For ScAs (rock salt), we seek the pressure that brings the heat capacity at 300 K to 23.03 J/(K·mol of atoms), allowing a deviation of 0.07 J/(K·mol of atoms). The values come from UPET calculations with PET-OMAD-S. Calculations are available at 0, 5, 10 and 15 GPa and at no other settings.

We begin at 0 GPa, where the calculation yields 23.61 J/(K·mol of atoms). The first run was placed at one end of the range of settings, and its result came out too high. Only settings on one side are left to try, so the search moves to 10 GPa, which gives 22.90 J/(K·mol of atoms). The target lies between the results at 0 GPa and 10 GPa, so the next run is at 5 GPa, between the two. It gives 23.23 J/(K·mol of atoms). Between 5 GPa and 10 GPa, two adjacent settings, the target of 23.03 J/(K·mol of atoms) is passed, but both results miss it by more than the tolerance. Of these, 10 GPa comes nearest, at 22.90 J/(K·mol of atoms). Linear interpolation places the target at about 8.0 GPa.